For GaInO3 (P6_3/mmc), the strain along [0001] under uniaxial stress is varied until the uniaxial stress equals -1.186 GPa within 0.300 GPa. Each run is a PET-OMat-S calculation in UPET. Only the settings -1.6, -0.8, +0.8 and +1.6 % can be run.

At +1.6 %, the first result is 2.995 GPa.

Value so far: too high. Known behaviour: more stretching needs more tensile stress. Next setting: -0.8 %, result -1.339 GPa.

This satisfies the tolerance, so no further runs are needed. Total: two runs.